## The mean nearest-neighbour distance of WTe2 (single layer) as a function of share of Te replaced by S

The aim was to find the share of Te replaced by S at which the mean nearest-neighbour distance of WTe2 (single layer) came to 2.412 Å, within 0.010 Å. The runs used PBEsol in CP2K 2026.2. Only a fixed set of settings was available for the simulations: 0, 25, 62.5, 87.5 and 100 %.

Starting at 0 %, the calculation returned 2.756 Å. An extreme setting opened the search and produced a value above the target. The next step therefore went the only way left, to 62.5 %, where the result was 2.499 Å. A linear estimate from the last two runs put the target near 84 %, so the run was made at 87.5 %, the closest setting available. It gave 2.438 Å. According to a linear estimate from the last two points, the target lay at about 98 %. The run at 100 %, the nearest setting, gave 2.413 Å. This result fell within the tolerance, so no further runs were needed. In all, the search took four runs.